K2InBiI6 (Fm-3m): setting the mean nearest-neighbour distance by pressure

At which pressure does the mean nearest-neighbour distance of K2InBiI6 (Fm-3m) reach 3.168 Å, within 0.010 Å? Calculations with PBEsol in VASP answer this. At settings other than 0, 1.5, 3 and 4.5 GPa, no runs can be done.

The search begins at 1.5 GPa, with a result of 3.250 Å.

It is known that pressure usually brings the atoms closer together. With the current value too high, that points to 4.5 GPa, and the run there gives 3.119 Å.

From the last two results, a straight line suggests roughly 3.4 GPa. The nearest choice is 3 GPa, which gives 3.175 Å.

This falls within the tolerance, so the search for 3.168 Å ends with three runs.